### Screening crystals that contain iridium for a chosen Grüneisen parameter

Calculations with PET-OMAD-S in UPET 0.3.1, one candidate at a time, are to find which of 11 crystals that contain iridium has a Grüneisen parameter of 2.09 within 0.04. The following table gives, for each candidate, the shear modulus obtained in earlier calculations.

<table>
<tr><th>candidate</th><th>structure</th><th>shear modulus (GPa)</th></tr>
<tr><td>LiAl2Ir</td><td>Heusler</td><td>55</td></tr>
<tr><td>YIr</td><td>CsCl type</td><td>28</td></tr>
<tr><td>Al4RhIr3</td><td>Im-3m</td><td>111</td></tr>
<tr><td>ZrZnIr2</td><td>Heusler</td><td>69</td></tr>
<tr><td>PtIrSi</td><td>half-Heusler</td><td>88</td></tr>
<tr><td>IrRu3</td><td>Cu3Au type</td><td>235</td></tr>
<tr><td>LiGa2Ir</td><td>Heusler</td><td>34</td></tr>
<tr><td>ZrIr3</td><td>Cu3Au type</td><td>150</td></tr>
<tr><td>TaCu2Ir</td><td>P4/mmm</td><td>71</td></tr>
<tr><td>Cu3Ir</td><td>Cu3Au type</td><td>65</td></tr>
<tr><td>TiIrSb</td><td>half-Heusler</td><td>45</td></tr>
</table>

In crystals that contain iridium, as earlier results show, the Grüneisen parameter mostly rises with the shear modulus, being larger where the shear modulus is higher, and the choice follows this.

1. For IrRu3, the first candidate, the Grüneisen parameter comes out as 2.51.
2. Since the result lies above the target, the next candidate should have a lower shear modulus. The choice is ZrIr3 (150 GPa), giving 2.15.
3. Since the result is too high, Al4RhIr3 is taken next, with its lower shear modulus of 111 GPa. It gives 2.02.

No untried candidate has a shear modulus between 111 GPa and 150 GPa, the interval indicated by the results and by the rule guiding the search. The search therefore stops, with the 2.15 of ZrIr3 as the nearest result.